# Finding the biaxial strain in the (0001) plane at which WMoS4 (P-6m2) reaches a wanted in-plane stress

This search targets an in-plane stress of -4.4 GPa (within 0.9 GPa) for WMoS4 (P-6m2), varying the biaxial strain in the (0001) plane. All runs use PBE+D3(BJ) in VASP. Runs can be performed at -3, -1.5, +1.5 and +3 %, but not at any intermediate setting.

At +1.5 %, the first result is 4.2 GPa. Because more stretching needs more tensile stress, a value that is too high points toward -1.5 %. That run gives -4.7 GPa. That result meets the target of -4.4 GPa within the tolerance, and we stop after two runs.